Sought: the biaxial strain in the (11-20) plane that brings the in-plane stress of SiO2 (P3_221) to 1.5 GPa, within 0.2 GPa. Each run uses PBE+D3(BJ) in CP2K 2026.2. The choice is limited to -1.5, -0.75, +0.75 and +1.5 %, since calculations are possible at these settings and at no others.

At -1.5 %, the first calculation gives -1.7 GPa. It is known that more stretching needs more tensile stress. Because the current value is too low, the next run used +0.75 % and obtained 0.8 GPa. A linear estimate puts the target at roughly +1.38 %, so the next run is at +1.5 %, the closest setting. It gives 1.6 GPa. This is within the tolerance. The search is complete after three runs.